# Search over pressure for a chosen band gap of BP (wurtzite)

This search looks for the pressure at which the band gap of BP (wurtzite) equals 0.66 eV within 0.01 eV. Each run is an LDA calculation in Quantum ESPRESSO 7.5. Runs are possible at 0, 2.5, 5, 7.5 and 10 GPa, and at no settings outside this list.

I start at 0 GPa, which gives 0.79 eV. Because the first run, at the end of the range, gave a value that was too high, I could only move in one direction. I chose 5 GPa and obtained 0.66 eV. This result is close enough to the target of 0.66 eV, and I end the search after two runs.